This search looks for the shear strain between [0001] and [1-100] that gives NbN (NiAs type) a mean nearest-neighbour distance of 2.1892 Å. The tolerance is 0.0020 Å. Each run uses r2SCAN in VASP. Settings are fixed in advance. They are 0, +1.12, +2.25 and +3.38 %, and runs are possible at these only.

First run: at 0 %, the value is 2.2104 Å. Run one sat at the edge of the available settings. It came out too high. The remaining candidates all lie on one side. Next is +1.12 %. Its value is 2.1999 Å. A straight line through the last two runs reaches the target at about +2.3 %. The nearest available setting is +2.25 %. It gives 2.1896 Å. This lies within the tolerance. The search took three runs.